# Searching crystals of space group R3m for a chosen mean nearest-neighbour distance

The goal here is to find, among 13 crystals of space group R3m, a crystal with a mean nearest-neighbour distance of 2.7677 Å, within 0.0300 Å. Each candidate is calculated separately with revTPSS in VASP. Before the search begins, the mean atomic mass is known for every candidate. The table lists these values.

| candidate | mean atomic mass (u) |
|---|---|
| TiNbCN | 41.70 |
| Ge2Sn3C3 | 67.18 |
| ZrTaSiC | 78.07 |
| SiGe3 | 61.49 |
| VGe2Sb | 79.49 |
| Ge4Sn3C | 82.33 |
| In5Sb4P | 109.21 |
| GaAlAs2 | 61.64 |
| HgPb4Te4Se | 161.88 |
| In5Sb4As | 113.61 |
| AlBP2 | 24.93 |
| Al2O3 | 20.39 |
| ZnCdTe2 | 108.25 |

Earlier results for crystals of space group R3m show that those with a higher mean atomic mass mostly have a larger mean nearest-neighbour distance. We use this to guide the choice of the next candidate.

For TiNbCN, the first candidate, the calculated mean nearest-neighbour distance is 2.1577 Å. Since the result is below the target, we look for a higher mean atomic mass. In5Sb4As, at 113.61 u, gives 2.7769 Å. With a result this close to 2.7677 Å, this crystal is the answer, found after two runs.